This report tracks a search among 10 crystals of space group Pm for a formation energy of -0.468 eV/atom within 0.020 eV/atom, using PBEsol in VASP 6.6.1, one candidate per run.

The volume per atom of each candidate is known from earlier calculations:

```
candidate      volume per atom (Å³)
Ni5Pd3Si2Ge6                  13.87
Zr2Ni2Si3Ge                   15.04
ZrTa2NbSi3Ge                  16.37
Ga4In3TlC6                    15.17
Al5GaAs6                      22.89
Co3Pd3Si2Ge                   12.74
GaIn2BP4                      19.98
NiPdPt2Si2Ge2                 14.75
Al3Ga2InSb6                   29.88
La2ScAlO6                     14.86
```

Among crystals of space group Pm, a larger volume per atom has mostly gone with a higher formation energy in earlier results, and the choice follows this. Starting with NiPdPt2Si2Ge2, we obtain a formation energy of -0.562 eV/atom. Below target. The next candidate, Zr2Ni2Si3Ge, has a larger volume per atom of 15.04 Å³ and gives -0.482 eV/atom. The target of -0.468 eV/atom is met, and the search ends with this crystal.